The task was to identify, among 10 films that contain silicon, a crystal with an ionisation energy of 6.92 eV ± 0.10 eV. I calculated candidates one by one using r2SCAN in GPAW.

Earlier calculations provide the band gap for all candidates. I list them here.

<table>
<tr><th>candidate</th><th>crystal structure</th><th>film</th><th>band gap (eV)</th></tr>
<tr><td>HfSiC2(11-20)</td><td>R3m</td><td>9.8 Å</td><td>1.03</td></tr>
<tr><td>ZrSiGe2O8(100)</td><td>Cmmm</td><td>9.3 Å</td><td>1.46</td></tr>
<tr><td>Si2GeN4(010)</td><td>P2_1/m</td><td>4.4 Å</td><td>0.93</td></tr>
<tr><td>Al2Si2O7(001)</td><td>C2/c</td><td>4.4 Å</td><td>4.54</td></tr>
<tr><td>Ca2Si(111)</td><td>antifluorite</td><td>16.6 Å</td><td>0.85</td></tr>
<tr><td>Si2N2O(010)</td><td>Cmc2_1</td><td>8.3 Å</td><td>3.61</td></tr>
<tr><td>Si3Sn(010)</td><td>Fmm2</td><td>9.6 Å, H-capped</td><td>0.96</td></tr>
<tr><td>AlSiP3(001)</td><td>Pnma</td><td>9.1 Å</td><td>0.46</td></tr>
<tr><td>CdSiSbN(11-20)</td><td>P3m1</td><td>9.8 Å</td><td>0.98</td></tr>
<tr><td>SiO2(001)</td><td>C2/c</td><td>10.3 Å</td><td>2.70</td></tr>
</table>

For films that contain silicon, earlier results show that a larger band gap mostly goes with a higher ionisation energy, and I choose the next candidate on that basis.

1. I started with Si3Sn(010) and obtained 4.63 eV.
2. To bring the value up, I picked SiO2(001), with a larger band gap (2.70 eV), and got 6.99 eV.

With this result inside the tolerance, I have found the crystal, after two runs.